The task is to find the biaxial strain in the (11-20) plane at which Mg (hcp) has a mean nearest-neighbour distance of 3.16 Å, within 0.01 Å. For this, calculations are made with EAM in LAMMPS. Runs are restricted to a fixed set of settings, namely -2.4, -1.6, -0.8 and 0 %.

At -1.6 %, the first run gives 3.14 Å.

The result obtained so far is too low. This can be corrected by using the fact that stretching a crystal usually moves its atoms apart. On that basis -0.8 % is chosen, giving 3.16 Å. This is within the tolerance, so the search is complete.